### A screen of crystals that contain selenium for a chosen minimum direct gap

To find a crystal with a minimum direct gap of 2.219 eV (tolerance 0.080 eV) among 9 crystals that contain selenium, we calculated candidates individually with HSEsol in the unnamed plane-wave code. For the geometries, we relied on an earlier relaxation with PBEsol. The mean atomic mass of each candidate is already known and listed below.

```
candidate    structure  mean atomic mass (u)
Pb4Te2SeS         P2/m                 149.4
Mg2Hg2TeSe3         Pm                 101.8
Ba2HfTiSe6       Fm-3m                  97.5
Zn3Be2SeS4         R3m                  42.1
GeSnSeS            R3m                  75.6
RbLaSeO           Pmm2                  79.8
MgPb5Te3Se3       P3m1                 140.0
GaInCu2Se4         I-4                  78.4
Zn3Cd2SeS4         R3m                  62.8
```

The choice of the next candidate was based on earlier results for crystals that contain selenium, in which a higher mean atomic mass mostly accompanies a smaller minimum direct gap.

For Zn3Be2SeS4, the first candidate, the calculated minimum direct gap is 3.187 eV. Next, GeSnSeS was chosen for its higher mean atomic mass of 75.6 u, since the previous value was too high. It yields 0.310 eV. From the last two results, a straight line meets the target at a mean atomic mass of roughly 53.4 u. Among those left, Zn3Cd2SeS4 is nearest with 62.8 u, and its result is 2.205 eV. Since its value matches the target of 2.219 eV within the tolerance, this crystal is the one that was looked for.